**Screening crystals that contain indium for a target minimum direct gap**

This section follows a search through 13 crystals that contain indium for a minimum direct gap of 0.451 eV, with a tolerance of 0.090 eV, where each candidate was calculated in turn with PBE+D3 in SIESTA 5.4.2. The geometries were taken from an earlier relaxation with PBEsol.

The candidates are listed below together with their mean atomic mass, known in advance.

```
candidate	mean atomic mass (u)
AlGaInSb3 (Imm2)	96.13
Al2Ga2InP5 (Imm2)	46.31
Al3InSb2As2 (C2)	73.64
Al2In3As5 (Imm2)	77.30
In4AsP3 (R3m)	78.39
In2Cd3GeO8 (Cm)	54.82
AlGaIn2Sb4 (I-4)	101.67
GaInN2 (P3m1)	53.14
AlInO3 (R3c)	37.96
In2Se3 (P6_1)	93.31
Al3InO6 (R3)	29.18
Al3InAs2N2 (C2)	46.70
Ga5InP6 (Cm)	54.11
```

Since earlier results for crystals that contain indium mostly pair a higher mean atomic mass with a smaller minimum direct gap, candidates were chosen with this in mind.

Starting with AlInO3, the calculation yields 2.524 eV. The value is too high, which points to a crystal with a higher mean atomic mass, and In4AsP3, whose mean atomic mass is 78.39 u, yields 0.438 eV. This is the crystal that was sought, and the search ends here.